**Finding the share of Y replaced by Lu that gives YN (rock salt) a target shear modulus**

The aim of this search is to find the share of Y replaced by Lu at which the shear modulus of YN (rock salt) reaches 121 GPa, within 1 GPa. Each run is a PBE calculation in Quantum ESPRESSO 7.5. Runs are available only at the following settings: 0, 25, 50 and 100 %.

The search starts at 100 %, where the result is 146 GPa. Because the first run was made at an extreme setting and came out too high, every remaining choice lies on one side of it. The workflow therefore moves to 50 %, and this run returns 132 GPa.

A straight line through the last two runs reaches the target at about 11 %. The nearest available setting is 0 %, which gives 121 GPa. The run at 0 % gives 121 GPa, which meets the target of 121 GPa. The search took three runs.